At which strain along [0001] under uniaxial stress does the volume per atom of Sc2O3 (R-3c) reach 11.840 Å³, to within 0.009 Å³? Calculations with rigid-ion Morse in LAMMPS answer the question. The available runs cover -2, -1, 0, +1 and +2 % and nothing in between.

A first run at 0 % returns 11.744 Å³. The value so far is too low. Since stretching a crystal usually gives it more volume, the next setting to try is +1 %, which gives 11.792 Å³.

The last two results, joined by a straight line, suggest about +2.0 %. At +2 %, the nearest setting on offer, the value is 11.839 Å³. This lies close enough to the target to end the search.